### Target lattice parameter c of Ga2CuAuO4 (P-6m2) and the corresponding pressure

We require the pressure that brings the lattice parameter c of Ga2CuAuO4 (P-6m2) to 11.8267 Å (tolerance 0.0060 Å). Runs were made with VASP at the r2SCAN level. The settings that can be calculated are 0, 3, 6 and 9 GPa. Values in between cannot be run.

The first run, at 0 GPa, gives 11.9021 Å.
With the current result too high, the search moves to 6 GPa, because pressure usually shortens the lattice parameters. The new value is 11.8398 Å.
Still short of the target, though moving towards it. At 9 GPa, further on, the result is 11.8120 Å.
The bracketing settings 6 GPa and 9 GPa are neighbours, and neither brings the result within tolerance of the target, which is 11.8267 Å. Of the two, 6 GPa is closer, at 11.8398 Å. A linear fit between them meets the target at approximately 7.4 GPa.